The task is to find the biaxial strain in the (001) plane that puts the density of AlAs (zinc blende) at 3.616 g/cm³, with a tolerance of 0.008 g/cm³. We calculate with PBE, using Quantum ESPRESSO. The available settings are -3, -2, -1 and 0 %. There are no runs at any other setting.

At 0 %, the result is 3.591 g/cm³. The value so far is too low. Since stretching a crystal usually lowers its density, the next setting to try is −1 %, on the side that this points to. It gives 3.630 g/cm³. −1 % and 0 % are neighbouring settings, and the target of 3.616 g/cm³ lies between their results. Neither result is within the tolerance, so no setting qualifies. The closest is −1 %, at 3.630 g/cm³. A straight line between the two results reaches 3.616 g/cm³ at about −0.6 %.